To identify which of 10 crystals of three elements reaches a volume per atom of 12.85 Å³, within 0.60 Å³, the candidates are calculated in turn with MACE-MPA-0 in MACE.

Values of the mean atomic mass are known for all candidates and are summarised below.

| candidate | mean atomic mass (u) |
|---|---|
| ZrCoP (half-Heusler) | 60 |
| LaRh2Ge2 (I4/mmm) | 98 |
| Ti4VN5 (R-3m) | 31 |
| PtRhPb4 (Cmme) | 188 |
| LuYO3 (R32) | 62 |
| Be3CuO4 (Amm2) | 19 |
| SrCd2P2 (P-3m1) | 75 |
| ReMoO5 (Cc) | 52 |
| CaMg3O4 (Pm-3m) | 22 |
| K2SnTe3 (Cmce) | 97 |

The choice is guided by earlier results for crystals of three elements, in which those with a higher mean atomic mass mostly have a larger volume per atom.

Ti4VN5 is calculated first and yields 9.34 Å³. The result falls short of the target, and a candidate with a higher mean atomic mass is therefore chosen, namely ReMoO5 (52 u). It yields 12.17 Å³. A straight line through the last two results places the target at a mean atomic mass of about 57 u. Of the remaining candidates, ZrCoP comes nearest (60 u) and gives 15.35 Å³. The search ends without a match. The mean atomic mass of the wanted crystal is placed between 52 u and 60 u by the results so far and by the rule that guided the search. None of the candidates not yet tried lies in that range. Closest was ReMoO5, at 12.17 Å³.